Problem: at which biaxial strain in the (001) plane does the band gap of Ba2YInSe5 (Cmc2_1) reach 1.574 eV, within 0.005 eV? We answer this with r2SCAN calculations in VASP. Calculations are available only at the following settings: -1, -0.5, 0, +0.5 and +1 %.

We begin at -1 % and obtain 1.669 eV.
Here the first result is too high, and it came from an extreme setting. That leaves settings on one side only. Taking -0.5 % next, we obtain 1.647 eV.
From a linear estimate based on the last two results, the target lies near +1.16 %. At +1 %, the closest setting, the result is 1.577 eV.
This is within the tolerance, so the search ends.